Search over pressure for a target entropy at 298 K of ZrH2 (I4/mmm)

Wanted is the pressure at which the entropy at 298 K of ZrH2 (I4/mmm) comes to 10.63 J/(K·mol of atoms), give or take 0.05 J/(K·mol of atoms). The answer comes from calculations with PBEsol in Quantum ESPRESSO. Results can be obtained at 0, 5, 10 and 15 GPa only.

At 0 GPa, the first calculation gives 11.32 J/(K·mol of atoms). At the extreme setting of the first run, the value is too high. This leaves settings on one side only. The search moves to 5 GPa. It gives 10.93 J/(K·mol of atoms).

The linear estimate from the last two runs is about 8.8 GPa. The next run uses the nearest available setting, 10 GPa, and gives 10.61 J/(K·mol of atoms). This is within the tolerance of the target. The search ends with three runs in total.